We look for the pressure at which Ba2ZrTiO6 (P4/mmm) has a lattice parameter c of 4.1144 Å (to within 0.0060 Å), using PBE in GPAW 26.7.0. Runs can be performed at 0, 4, 8 and 16 GPa, but not at any intermediate setting.

We start at 8 GPa, which gives 4.0847 Å. Given that pressure usually shortens the lattice parameters, we step from a result that is too low to 4 GPa. There we find 4.1155 Å. This is within the tolerance, so the search ends here after two runs. An interpolation between runs places exactly 4.1144 Å near 4.14 GPa.